**Status of the search among crystals that contain lead for a wanted formation energy**

This search covers 12 crystals that contain lead. The target is a formation energy of -0.36 eV/atom, with a tolerance of 0.03 eV/atom, and I calculate the candidates singly with PET-OMat-S in UPET 0.3.1. Before choosing, I collected the mean nearest-neighbour distance of each candidate from earlier calculations, as shown in the following table.

```json
[
  {"candidate": "Zn3PbTe2Se2", "structure": "R3m", "mean nearest-neighbour distance (Å)": 2.612},
  {"candidate": "Si3Ge3PbC", "structure": "Pmm2", "mean nearest-neighbour distance (Å)": 2.203},
  {"candidate": "TiCuPbH6", "structure": "F-43m", "mean nearest-neighbour distance (Å)": 1.882},
  {"candidate": "PtPb4", "structure": "Ccce", "mean nearest-neighbour distance (Å)": 2.925},
  {"candidate": "SrLi2PbH6", "structure": "P4/mmm", "mean nearest-neighbour distance (Å)": 2.042},
  {"candidate": "Sn2PbTe2Se", "structure": "P2_1/m", "mean nearest-neighbour distance (Å)": 3.102},
  {"candidate": "Cu2Pb", "structure": "I4/mmm", "mean nearest-neighbour distance (Å)": 2.673},
  {"candidate": "Ca2Pb", "structure": "antifluorite", "mean nearest-neighbour distance (Å)": 3.308},
  {"candidate": "SrLi2PbN2", "structure": "Fmmm", "mean nearest-neighbour distance (Å)": 2.169},
  {"candidate": "CaCdPb", "structure": "P-62m", "mean nearest-neighbour distance (Å)": 3.141},
  {"candidate": "Pb5SeS4", "structure": "C2/m", "mean nearest-neighbour distance (Å)": 3.004},
  {"candidate": "Pb3C", "structure": "P-4m2", "mean nearest-neighbour distance (Å)": 2.580}
]
```

Among crystals that contain lead, earlier results show that a larger mean nearest-neighbour distance mostly goes with a lower formation energy. I let this guide which candidate to try.

The first calculation, for SrLi2PbN2, gives -0.21 eV/atom. The value is above the target. I therefore chose Si3Ge3PbC, with its larger mean nearest-neighbour distance of 2.203 Å, and got 0.29 eV/atom. Against the rule of thumb, Si3Ge3PbC took the result further from the target. The mean nearest-neighbour distance is clearly not the only factor, and the search goes on. Since the result is too high, I moved to PtPb4, whose mean nearest-neighbour distance is larger at 2.925 Å. The result is -0.13 eV/atom. Above target, so the next candidate is CaCdPb, with a larger mean nearest-neighbour distance of 3.141 Å. It gives -0.40 eV/atom. A straight line through the last two results puts the target at a mean nearest-neighbour distance of about 3.109 Å. Of the remaining candidates, Sn2PbTe2Se comes nearest (3.102 Å), and it gives -0.38 eV/atom. This crystal is the one that matches the target of -0.36 eV/atom, so the search is complete.